The task is to identify which of 9 crystals that contain tin has a minimum direct gap of 1.48 eV within 0.03 eV. Candidates are calculated one after another with PBE, using CP2K. The crystal structures were relaxed beforehand with PBE+D3(BJ).

The table below summarizes the mean atomic mass of each candidate, which does not need to be calculated.

```
candidate,mean atomic mass (u)
Hf3SnSe8 (P-3m1),107.16
Hf2SnSe6 (P-3m1),105.50
Hf3SnO8 (P-3m1),65.18
Hf3SnS8 (P-3m1),75.89
PtSn2Se4S2 (Cm),90.28
PtSn2SeS5 (Cm),74.64
PtSnSe2S2 (P2/m),89.31
ZrSnS4 (P-3m1),56.36
SnS2 (P6_3mc),60.94
```

Candidates were chosen with reference to earlier results for crystals that contain tin, which show that a higher mean atomic mass mostly goes with a smaller minimum direct gap. For Hf2SnSe6, the first candidate, the minimum direct gap is calculated to be 1.01 eV. This result is too low, so a crystal with a lower mean atomic mass is taken next: PtSnSe2S2, with a mean atomic mass of 89.31 u. It gives 0.57 eV. The result for PtSnSe2S2 departs from the target despite the rule of thumb. Since the mean atomic mass is evidently not all that matters, the search is continued with the remaining candidates. A crystal with a lower mean atomic mass is required because the result lies below the target. ZrSnS4, with a mean atomic mass of 56.36 u, is calculated next and gives 1.48 eV. As this value lies within the tolerance of the target, the search among the crystals was concluded with this candidate.